**Workflow record: density of KYS2 (R-3m) controlled by pressure**

The question was which pressure gave KYS2 (R-3m) a density of 3.39 g/cm³, within 0.02 g/cm³. It was answered with calculations using PBE in CP2K 2026.2. Only the settings 0, 2, 4 and 6 GPa were available for the runs.

At 4 GPa, the first run gave 3.28 g/cm³. At this point the result was too low. It is known that pressure raises the density. The search therefore moved to 6 GPa, which gave 3.39 g/cm³. The result lay close enough to the target of 3.39 g/cm³, so the search stopped here.